At which share of Ni replaced by Co does the density of NiH (rock salt) reach 8.02 g/cm³, to within 0.01 g/cm³? Calculations with PBEsol in VASP can answer that. The calculations can only be run at a fixed set of settings: 0, 25, 50, 75 and 100 %.

The first run, at 50 %, gives 8.10 g/cm³. With the value too high and no direction yet known, the next calculation goes to 75 %. It returns 8.15 g/cm³. A straight line through the last two runs reaches the target at about 10 %. The nearest available setting is 0 %, which gives 8.02 g/cm³. That meets the target within the tolerance, so no further runs are needed.

All the runs mentioned so far appear in the table below, listed in the order in which they were made.

| share replaced (%) | density (g/cm³) |
|---|---|
| 50 | 8.10 |
| 75 | 8.15 |
| 0 | 8.02 |